### Finding the biaxial strain in the (001) plane at which PbTiO3 (P4mm) has the desired minimum direct gap

Calculations with PBEsol, run in GPAW, are used to find the biaxial strain in the (001) plane that gives PbTiO3 (P4mm) a minimum direct gap of 1.69 eV within 0.03 eV. The runs are restricted to the settings 0, +1.2, +2.4 and +3.6 %. Intermediate values cannot be computed.

At 0 %, the first calculation yields 2.22 eV. The first value, obtained at the extreme setting, exceeds the target. Only one side is left open, and the next run, with +1.2 %, gives 1.95 eV.

A linear estimate through the two latest runs gives about +2.4 %. The run at the nearest setting, +2.4 %, yields 1.78 eV. Moving in the same direction, the next run is made at +3.6 %, since the last step fell short. The result is 1.68 eV. This agrees with the target of 1.69 eV within the tolerance. The search stops.